At what biaxial strain in the (0001) plane does the strain normal to the plane of HfTi4C2N3 (R3m) come to -0.24 %, within 0.05 %? Calculations with r2SCAN in VASP will settle this. We should keep in mind that runs can only be made at the following settings: -1, -0.5, +0.5 and +1 %.

The first calculation is done at -1 %. It gives 0.53 %. The value so far is too high. Since a crystal that is stretched in a plane usually gets thinner across it, the next setting should lie on the side this indicates, and so we take +0.5 %, which gives -0.27 %. With this the target of -0.24 % is reached within the tolerance, and the search ends after two runs.